The task is to find, among 11 crystals that contain potassium, a crystal with a minimum direct gap of 4.19 eV, to within 0.10 eV, calculating one candidate at a time with LDA in GPAW 26.7.0. Before any of this, the structures had been relaxed with a different method, r2SCAN. To guide the choice, this is the mean atomic mass of every candidate, already known:

```
candidate         structure  mean atomic mass (u)
K2CaC2O6               R-3m                    22
K2CO3                  C2/c                    23
KSbS2                  C2/c                    56
K2TeCl6              P2_1/c                    46
K3ScCl6               Fm-3m                    37
K3BiCl6               Fm-3m                    54
KGeI3      cubic perovskite                    98
KSrCO3F               P-6m2                    29
K4CdSb2                R-3m                    73
KBaNbSnO6             F-43m                    48
KAs4IO6              P6/mmm                    47
```

For crystals that contain potassium, earlier results show that the mean atomic mass and the minimum direct gap mostly move in opposite directions, with a higher mean atomic mass going along with a smaller minimum direct gap, and that guides the search.

Our first pick is KAs4IO6. It comes out at 2.84 eV. The value is too low. The next choice is therefore K2CO3, which has a lower mean atomic mass of 23 u, and its result is 3.71 eV. We're below the target, so we pick K2CaC2O6, whose mean atomic mass of 22 u is lower. That gives 4.21 eV. With that result, close to 4.19 eV, this crystal is the one the search was looking for.